## Choice of pressure for a target mean nearest-neighbour distance of MoB (Cmcm)

Target: a mean nearest-neighbour distance of 2.073 Å for MoB (Cmcm), within 0.001 Å. The pressure is varied, and each run is calculated with r2SCAN in VASP. Calculations are available only at 0, 2.5, 5 and 10 GPa.

At 0 GPa, the first run yields 2.083 Å. The current value is too high, and pressure usually brings the atoms closer together. The search therefore moves to 2.5 GPa, which yields 2.078 Å. The last two runs, joined by a straight line, point to about 5.0 GPa. The nearest setting, 5 GPa, gives 2.073 Å. With the target of 2.073 Å met within tolerance, no further run is needed. The search took three runs.

All runs so far, in chronological order:

| pressure (GPa) | mean nearest-neighbour distance (Å) |
|---|---|
| 0 | 2.083 |
| 2.5 | 2.078 |
| 5 | 2.073 |